You wanted to know what pressure brings the density of BaSe (rock salt) to 4.973 g/cm³, give or take 0.009 g/cm³. I ran PBE calculations in GPAW 26.7.0 to find out. The set-up only allows runs at 0, 0.5, 1 and 1.5 GPa, so I can't check any intermediate values.

A first calculation at 0 GPa came out at 4.839 g/cm³. Because pressure raises the density, a value that is too low tells you which side of the range to search. I therefore went to 0.5 GPa and got 4.905 g/cm³. A straight line through the last two runs reaches the target at about 1.02 GPa. The nearest available setting is 1 GPa, which gave 4.968 g/cm³. This meets the target of 4.973 g/cm³. The answer is therefore 1 GPa, with 4.968 g/cm³, found in three runs.